Here the volume per atom of HfSiO4 (Cmmm) should come out at 9.93 Å³, within 0.01 Å³. The unknown is the pressure. We search for it with PBEsol runs in VASP. Only a fixed set of settings is allowed: 0, 1.5, 3 and 4.5 GPa.

At 0 GPa, the starting point, the value is 10.10 Å³. So far the value is too high. Since pressure lowers the volume per atom, the search moves to 3 GPa. The result is 9.99 Å³. A linear estimate from the last two points puts the target near 4.6 GPa. We run at 4.5 GPa, the closest setting on offer, and get 9.93 Å³. This meets the target of 9.93 Å³. We stop here.